This entry looks for a refractive index of 2.201, to within 0.040, among 16 crystals that contain silicon, calculating one candidate at a time with PBEsol in the unnamed code.

From earlier runs, the band gap of each candidate is as follows.

\begin{tabular}{lrr}
\hline
candidate & structure & band gap (eV) \\
\hline
ThSiO4 & I4\_1/amd & 5.0 \\
ZrSi2N4 & R3m & 2.1 \\
Si3N4 & I-43d & 4.0 \\
Sc2SiGeO7 & Cm & 4.5 \\
Mg2Zn2SiSnO8 & Imm2 & 1.9 \\
SiGeN2O & P2\_1 & 3.8 \\
ZrSiO4 & I4\_1/amd & 4.7 \\
La2ZnSiO6 & R-3 & 4.2 \\
SiGe5N8 & R-3m & 2.1 \\
TiSiC2 & R3m & 1.2 \\
CaSiF6 & Fm-3m & 7.5 \\
CaCdSi2O6 & C2/c & 3.5 \\
Si2SnN4 & Pm & 2.0 \\
ScGaSiGeO7 & P1 & 3.9 \\
GeSiC2 & P3m1 & 2.2 \\
LiGaSiSe4 & I-4 & 2.6 \\
\hline
\end{tabular}

For crystals that contain silicon, past results show a larger band gap usually together with a lower refractive index. Candidates are picked accordingly.

ThSiO4 is calculated first and gives 1.944. Too low. Next is La2ZnSiO6, which has a smaller band gap (4.2 eV), giving 2.229. Close enough to 2.201. This crystal is the one, found after two runs.